For ScGaIn2O6 (R3), runs with RPBE in SIESTA 5.4.2 were used to locate the biaxial strain in the (10-10) plane that gives a minimum direct gap of 2.40 eV ± 0.02 eV. All calculations start from structures previously relaxed with PBEsol. Results exist for the settings -3, -1.5, 0, +1.5 and +3 % only. Intermediate settings were not computed.

The first run, at 0 %, gives 2.74 eV. As the result exceeds the target and its dependence is not yet known, a further run is made at +1.5 %. It gives 2.59 eV.

From the last two points, a linear estimate puts the target at roughly +3.4 %. The nearest setting is +3 %, where the result is 2.39 eV. This is within the tolerance, and the search ends here.